Among 8 crystals with the zinc-blende structure that contain germanium, which one has a maximum zone-centre phonon frequency without LO shift of 405 cm⁻¹ (within 8 cm⁻¹)? We compute candidates singly with PBEsol in Quantum ESPRESSO.

We start from the mean nearest-neighbour distance of the candidates, which earlier calculations provide and the following table shows.

\begin{tabular}{lr}
\hline
candidate & mean nearest-neighbour distance (Å) \\
\hline
NbGe & 2.50 \\
GePb & 2.74 \\
HfGe & 2.61 \\
TaGe & 2.50 \\
SiGe & 2.40 \\
TiGe & 2.49 \\
GeSn & 2.65 \\
GeC & 1.98 \\
\hline
\end{tabular}

Earlier results for crystals with the zinc-blende structure that contain germanium show that those with a larger mean nearest-neighbour distance mostly have a lower maximum zone-centre phonon frequency without LO shift. We use this to guide the choice.

A first calculation for NbGe yields 260 cm⁻¹. The value lies below the target, so the next candidate has a smaller mean nearest-neighbour distance: SiGe at 2.40 Å, giving 407 cm⁻¹. The result satisfies the target 405 cm⁻¹, so the search ends here. It takes two runs.